Our goal is a maximum zone-centre phonon frequency without LO shift of 409 cm⁻¹, within 20 cm⁻¹, among 11 crystals of space group P3m1. We compute the maximum zone-centre phonon frequency without LO shift of one candidate after another with PBE in VASP 6.6.1. Previous calculations supply the bulk modulus for all candidates, which the table shows.

| candidate | bulk modulus (GPa) |
|---|---|
| ZnCdHgS3 | 56.1 |
| Ga2SbP | 55.4 |
| GaIn2Sb2P | 44.8 |
| Al2SbP | 61.0 |
| In2SbP | 44.7 |
| Ga2SbAs | 50.9 |
| MgZn2CdTe4 | 37.7 |
| Zn2BeSeS2 | 70.0 |
| YInN2 | 109.8 |
| ScAlIn2N4 | 138.9 |
| GaBP2 | 102.9 |

Earlier results for crystals of space group P3m1 show that those with a higher bulk modulus mostly have a higher maximum zone-centre phonon frequency without LO shift. We use this to guide the choice. The first candidate is In2SbP. It gives 279 cm⁻¹. That is too low, so we turn to a crystal with a higher bulk modulus: Zn2BeSeS2, with 70.0 GPa. It gives 569 cm⁻¹. Joining the last two results with a straight line, we expect the target near a bulk modulus of 56.0 GPa. The nearest candidate left is ZnCdHgS3, with 56.1 GPa. It yields 306 cm⁻¹. We fit a straight line to the last two results and read off a bulk modulus of about 61.5 GPa. Next is Al2SbP, whose bulk modulus of 61.0 GPa is closest. It gives 402 cm⁻¹. That value matches the target, 409 cm⁻¹, and the search ends after four runs.